We want to know the biaxial strain in its plane at which Bi3SbTe4Se2 (single layer) has a band gap of 0.915 eV, to within 0.008 eV. The runs below were done with PBEsol in GPAW 26.7.0. Keep in mind that runs exist for -0.75, 0, +0.75 and +1.5 % only.

We start at 0 %, which gives 0.864 eV.

Too low. Since one point says nothing about the direction, we make a second run at +1.5 %, which gives 0.749 eV.

From a linear estimate based on the last two runs, the target should lie at about -0.67 %. Running at -0.75 %, the closest available setting, gives 0.917 eV.

That is close enough to the target of 0.915 eV, and the search ends after three runs.